The shortest interatomic distance of MoP (CsCl type) was to be brought to 2.591 Å, within 0.002 Å, by choice of the biaxial strain in the plane normal to [001]. The runs used PBEsol in the unnamed plane-wave code. Only the settings -2.17, -0.25, 0 and +1.17 % were available for the runs.

The run at -0.25 % came first and gave 2.573 Å. The value so far was too low. Since stretching a crystal usually moves its atoms apart, the next run used 0 %, which gave 2.577 Å. A linear estimate from the last two runs put the target at about +0.88 %. The run was made at +1.17 %, the nearest available, and gave 2.591 Å. That met the target of 2.591 Å within the tolerance, so the search stopped.